Search over biaxial strain in the (100) plane for a wanted minimum direct gap of KAsO2 (Pbcm)

Sought: the biaxial strain in the (100) plane at which KAsO2 (Pbcm) has a minimum direct gap of 3.67 eV, within 0.01 eV. Calculations with PBE in Quantum ESPRESSO. Geometries come from a relaxation with PBEsol. Calculations can be run at -2, -1, 0, +1 and +2 % and at no other settings.

At 0 %: 3.80 eV. The result is too high, but a single run does not give the direction. At -1 %: 3.73 eV.

A straight line through the last two runs reaches the target at about -1.9 %. The nearest available setting, -2 %, gives 3.67 eV. The search is complete after three runs, as this result lies within tolerance.